For Al3Ga4As6P (R3m), the pressure was sought at which the lattice parameter a equalled 3.893 Å to within 0.006 Å. The runs used CHGNet 0.3.0 in the chgnet package. The set of settings at which runs could be made was restricted to 0, 1.5, 3 and 6 GPa.

Starting at 0 GPa, the calculated value was 4.013 Å. At this point the result was too high. It is known that pressure usually shortens the lattice parameters. The search therefore moved to 1.5 GPa, which gave 3.972 Å.

A linear estimate from the last two runs put the target at about 4.4 GPa, so the next run was made at the nearest available setting, 3 GPa. It gave 3.947 Å. From the last two runs, a linear estimate placed the target near 6.2 GPa. The nearest available setting, 6 GPa, gave 3.891 Å. The tolerance was met at this point, and the search ended.